Screening crystals that contain caesium for a target effective hole mass

We screen 11 crystals that contain caesium for an effective hole mass of 0.719 mₑ, within 0.060 mₑ, calculating one candidate after another with LDA in GPAW. From earlier calculations, the candidates have the following band gaps.

```
candidate      structure  band gap (eV)
Cs2TlBiF6          Fm-3m           2.29
CsPb2Cl5          I4/mcm           3.56
Cs2Zn2Sb2SeS5         Cm           0.77
Cs2AgBiF6          Fm-3m           2.35
Cs4WSO6               P3           2.20
CsPbBr2Cl         P4/mmm           1.14
CsPbBr2F          P4/mmm           1.40
Cs2Zn3SeN2        P6/mmm           0.60
CsLuS2              R-3m           1.63
Cs4WTeO6              P3           2.11
Cs2TiF6            P-3m1           5.09
```

For crystals that contain caesium, earlier results show band gaps and effective hole masses rising together in most cases, and the choice of candidates follows this.

First, CsPb2Cl5 is calculated: 1.653 mₑ. To lower the result, Cs2TlBiF6 is chosen for its smaller band gap of 2.29 eV. It gives 0.316 mₑ. The last two results, joined by a straight line, point to a band gap of about 2.67 eV. The nearest candidate left is Cs2AgBiF6 (2.35 eV), which gives 0.725 mₑ. With the target of 0.719 mₑ met within tolerance, this crystal ends the search. In total, three runs were made.